The aim was to find the biaxial strain in its plane that brings the film height of GaSbTeSe2 (single layer) to 6.553 Å, within 0.006 Å. I calculated it with PBEsol in VASP 6.6.1. Only the settings -0.5, 0, +0.5 and +1 % are open to calculation here.

The first run, at 0 %, gives 6.572 Å. This is above the target. To learn which way to go, I made a second run at +1 % and obtained 6.506 Å. Drawing a straight line through the last two points puts the target at about +0.29 %. At +0.5 %, the closest available setting, the result is 6.540 Å. The search ends here without a match. 0 % and +0.5 % are neighbours among the available settings, and 6.553 Å lies between their results. Neither result is within the tolerance. Of the two, +0.5 % comes closest with 6.540 Å. A linear interpolation places the target at about +0.30 %.

The runs described above are listed below in chronological order.

```
strain (%)  height (Å)
0                6.572
1                6.506
0.5              6.540
```